In this example we search 13 point defects in crystals that contain sulfur for a change in volume per atom of −0.62 %, allowing 0.10 %, and we calculate the change in volume per atom of one candidate at a time with PBE+D3(BJ) in VASP 6.6.1.

Before starting, we list the distance to the site's neighbours of each candidate, which is known from earlier calculations.

```
candidate	crystal structure	defect	mean distance to neighbours (Å)
MoS2	P6_3/mmc	25% As, +2% biaxial strain in the (0001) plane	2.60
MoTeS	P6_3mc	25% N	2.05
HfSnSe2S2	P3m1	25% Sb	3.04
WSeS	P-6m2	8.33% V	2.42
WMo3Se7S	P3m1	Br-doped, cell of 36 atoms	2.62
W3MoSe7S	P3m1	Sb-doped, cell of 48 atoms	2.76
TiSnTe2S2	P3m1	Ga-doped, cell of 24 atoms	2.37
NbWSe3S	Pm	8.33% Cl	2.50
ZrSnTeS3	P3m1	Bi-doped, cell of 36 atoms	2.78
Sn3Se4S2	P3m1	25% Cl	2.85
WMo3TeS7	P3m1	Sc-doped, cell of 36 atoms	2.67
Sn4Se3S5	P3m1	Sb-doped, cell of 36 atoms	2.66
HfS3	P2_1/m	16.7% I, +1.5% biaxial strain in the (001) plane	2.56
```

Within point defects in crystals that contain sulfur, earlier results show that a larger change in volume per atom is mostly found together with a larger distance to the site's neighbours, and we let this guide the choice.

The first candidate is Br-doped WMo3Se7S, and the calculation gives a change in volume per atom of −0.08 %. Since the result is too high, HfS3 with 16.7% I comes next. Its distance to the site's neighbours of 2.56 Å is smaller. The calculation gives 2.32 %. The result for HfS3 with 16.7% I moved away from the target, against the rule of thumb, so the distance to the site's neighbours is evidently not all that counts. We nevertheless continue the search. As the last result is too high, we pick MoTeS with 25% N, whose distance to the site's neighbours of 2.05 Å is smaller, and find −3.86 %. A straight line through the last two results puts the target at a distance to the site's neighbours of about 2.32 Å. Of the crystals left, Ga-doped TiSnTe2S2 comes nearest, with 2.37 Å, and it gives −1.30 %. Since the value is too low, the search turns to a larger distance to the site's neighbours, choosing NbWSe3S with 8.33% Cl (2.50 Å). It gives −0.67 %. With this result inside the tolerance, we have found the crystal we were looking for.